## Adjustment of strain along [110] under uniaxial stress to obtain a given transverse strain in Ta3NbRu4 (I4/mmm)

This section determines the strain along [110] under uniaxial stress at which the transverse strain of Ta3NbRu4 (I4/mmm) reaches 0.501 %, within 0.060 %. The question is answered by calculations with PET-MAD-S 1.6 in UPET 0.3.1. The set of permitted settings comprises -1.6, -0.8, +0.8 and +1.6 % and nothing beyond these.

The search begins at -0.8 %, where the result is 0.256 %.

The result so far is too low. The relation that a crystal that is stretched in one direction usually shrinks across it determines the side on which the search continues, and the calculation at -1.6 % yields 0.498 %.

The result is therefore close enough to the target of 0.501 %, and the search ends after two runs.